We want the strain along [100] under uniaxial stress at which the transverse strain of Ta3MoSe8 (Imm2) comes to 0.061 %, give or take 0.020 %. Calculations with rev-vdW-DF2 in VASP 6.6.1 should tell us. The choice is restricted to the settings we can actually run, which are -1, -0.5, +0.5 and +1 %.

At -1 %, the first result is 0.201 %.

So far the result is too high. We know that a crystal that is stretched in one direction usually shrinks across it, so that points to +0.5 % as the next setting. It gives -0.105 %.

From the last two runs, a linear estimate lands at about -0.31 %. The closest setting we can use is -0.5 %. Result: 0.070 %.

That is inside the tolerance, so the search stops here after three runs.